Which of 11 crystals of three elements has a density of 6.03 g/cm³, within 0.40 g/cm³? The density is calculated with SevenNet-l3i5 in SevenNet 0.13.0, one candidate at a time. The candidates, with their known mean atomic mass:

| candidate | mean atomic mass (u) |
|---|---|
| Ga3AlN4 (P3m1) | 36.52 |
| CuAg2Ir9 (Pm) | 167.44 |
| ScIn3N4 (P3m1) | 55.68 |
| NaSnS2 (R-3m) | 51.45 |
| SrSnO3 (I4/mcm) | 50.87 |
| SrSbP (P4/nmm) | 80.12 |
| ZnNiB (Pmn2_1) | 44.96 |
| Na5Br4Cl (I4/mmm) | 47.00 |
| Cu2PtRh (R3m) | 106.27 |
| KBH4 (F-43m) | 8.99 |
| Y3GaC (Pm-3m) | 69.69 |

The choice is guided by earlier results for crystals of three elements: where the mean atomic mass is higher, the density is mostly higher as well.

The first candidate is KBH4, with a density of 1.19 g/cm³. Since the value is too low, the search moves to a higher mean atomic mass: SrSnO3 (50.87 u), giving 6.14 g/cm³. The value falls inside the tolerance, so the search stops with this crystal.